Search among crystals of space group R3m for a target lattice thermal conductivity at 300 K

Among 10 crystals of space group R3m, a crystal with a lattice thermal conductivity at 300 K of 13.9 W/(m K), within 2.0 W/(m K), is sought. Each lattice thermal conductivity at 300 K comes from a PET-OMAD-S+D3(BJ) calculation in UPET, done one candidate after another. Below, the known mean atomic mass is given for each candidate.

| candidate | mean atomic mass (u) |
|---|---|
| AlGa3P4 | 45 |
| Cd5Te2Se2S | 101 |
| Ga3AlAs4 | 67 |
| GeSiC2 | 31 |
| AlGaIn2N4 | 48 |
| Zn5Te2Se2S | 77 |
| AlGaIn2Sb4 | 102 |
| Mg2Cd2TeS3 | 62 |
| AlGaIn2As4 | 78 |
| YSc2In2N5 | 48 |

Among crystals of space group R3m, a higher mean atomic mass has mostly gone with a lower lattice thermal conductivity at 300 K in earlier results. The search uses this as a guide.

For the first candidate, AlGaIn2Sb4, the result is 8.6 W/(m K). Cd5Te2Se2S follows, as its mean atomic mass of 101 u is lower and the last result was too low. The result is 2.4 W/(m K). With Cd5Te2Se2S, the result moved away from the target, against expectation from mean atomic mass. Other factors play a part, and the search goes on. AlGaIn2As4 follows, as its mean atomic mass of 78 u is lower and the last result was too low. The result is 12.6 W/(m K). Here the result falls within the tolerance, identifying this crystal as the one looked for.